TiB (Pnma): setting the volume per atom by strain along [010] under uniaxial stress

Target: a volume per atom of 10.578 Å³ ± 0.006 Å³ for TiB (Pnma), by adjusting the strain along [010] under uniaxial stress. Calculations: PBE, the unnamed code. Only the settings -1.5, -1, -0.5 and 0 % are available for runs.

We start at 0 % and obtain 10.655 Å³. The current result is too high, and stretching a crystal usually gives it more volume. The search therefore moves to -0.5 % and obtains 10.615 Å³. From a linear estimate the target lies at about -0.96 %. Running at the nearest setting, -1 %, yields 10.577 Å³. This meets the target of 10.578 Å³ within tolerance, and the search ends after three runs in total.